**Matching a target volume per atom within crystals that contain magnesium**

Which of 12 crystals that contain magnesium comes to a volume per atom of 16.129 Å³, give or take 0.800 Å³? To find out, PBE+D3(BJ) calculations in GPAW are run for one candidate at a time. Already known for all of them, the mean atomic mass is shown in the following table.

```
candidate,structure,mean atomic mass (u)
MgI2,P4/mmm,92.70
MgCdTe2,R3m,97.98
MgSnO2,Pm,43.75
CaMg2Cl6,C2/m,33.49
MgSnAs2,R3m,73.21
Mg2C,antifluorite,20.21
MgAlSe2I,P2/m,67.23
CaMgCl4,P2/m,34.36
MgZn2CdO4,Amm2,41.43
Mg2AgAu,Heusler,88.36
MgTe,rock salt,75.95
Mg2PI,R3m,51.62
```

Among crystals that contain magnesium, a higher mean atomic mass has generally gone together with a larger volume per atom in earlier results, which helps to decide which candidate to try.

The calculation for MgZn2CdO4, the first candidate, yields a volume per atom of 13.614 Å³. Since the result lies below the target, the next candidate should have a higher mean atomic mass. The crystal MgSnO2, with 43.75 u, gives 15.783 Å³. With this the result falls inside the tolerance, which identifies the crystal that was looked for.